At which share of Se replaced by Te does the lattice parameter b of HfPt3Se5S3 (single layer) reach 12.614 Å, within 0.030 Å? Calculations with PBEsol in VASP 6.6.1 answer this. Runs can only be done at 0, 40, 60, 80 and 100 %. Nothing in between is available.

We start at 40 % and obtain 12.505 Å. With the value too low and no trend from one run, the next calculation at 0 % gives 12.259 Å. The linear estimate from the last two runs puts the target near 58 %. We run at 60 %, the closest setting, and obtain 12.608 Å. This lies within the tolerance, and the search ends.